Among 15 crystals of space group P3m1, we seek one whose minimum optical phonon frequency is 34 cm⁻¹ within 2 cm⁻¹, calculating candidates one by one with GFN1-xTB in tblite.

Earlier calculations give the bulk modulus of each candidate, listed in the table below.

```
candidate   bulk modulus (GPa)
Al3Ga3SbP5               69.48
Ga5InSbAs5               58.48
Si5Ge4Sn3                63.85
Al2Ga6As7N               61.99
TaSi3Ge3C                90.82
B3P2N                   214.10
SiGe11                   70.17
Ga3InAsN3                78.38
Ge5C7                    85.73
AlIn5As2P4               63.83
Al2InAsP4                67.36
Al2GaP3                  65.93
Ga5InAs3P3               65.21
Ge15Pb                   65.28
AlInP2                   68.53
```

The choice is guided by earlier results for crystals of space group P3m1: in these, a higher bulk modulus mostly comes with a higher minimum optical phonon frequency.

Calculation starts with AlIn5As2P4, whose minimum optical phonon frequency comes out at 23 cm⁻¹.

Since the result falls short of the target, the next choice is Ga3InAsN3, whose bulk modulus of 78.38 GPa is higher. It yields 44 cm⁻¹.

From a linear estimate, the target should correspond to a bulk modulus of about 71.45 GPa. Next is SiGe11, whose bulk modulus of 70.17 GPa is nearest to that, giving 34 cm⁻¹.

With this result the crystal sought is found, and no further candidates are examined.